# Finding the biaxial strain in its plane that gives PbCl2 (single layer) a prescribed minimum optical phonon frequency

For PbCl2 (single layer), the minimum optical phonon frequency depends on the biaxial strain in its plane. The aim is to find the setting that gives 77 cm⁻¹ within a tolerance of 1 cm⁻¹, and WC calculations in Quantum ESPRESSO are used for this. The settings at which a calculation may be performed are restricted to 0, +1.5, +3 and +4.5 %.

A starting value of 70 cm⁻¹ is obtained at +4.5 %.

A result that is too low was obtained at the extreme setting used first. Hence only the settings on the remaining side need be considered. With +3 %, the value 77 cm⁻¹ is found.

The target of 77 cm⁻¹ is thus met within the tolerance, and the search is complete after two runs.